## Finding the biaxial strain in the (001) plane that gives Mg3ZnSeS3 (Pmm2) a chosen band gap

Let us ask at what biaxial strain in the (001) plane the band gap of Mg3ZnSeS3 (Pmm2) equals 2.642 eV, allowing a tolerance of 0.004 eV. The answer comes from calculations with PBE, made in GPAW 26.7.0. Before these calculations were made, the structures were relaxed with PBEsol, a different method. Calculations are available only at the following settings: -3, -2, -1 and 0 %.

A first calculation at 0 % yields 2.668 eV.

The first run used a setting at one end of the available range, and its value came out too high. Only the settings on one side of it therefore remain, and the next is -2 %, which gives 2.613 eV.

The last two runs, joined by a straight line, point to roughly -0.9 %. At -1 %, the nearest available setting, the result is 2.643 eV.

This is close enough to the target, and no further run is needed.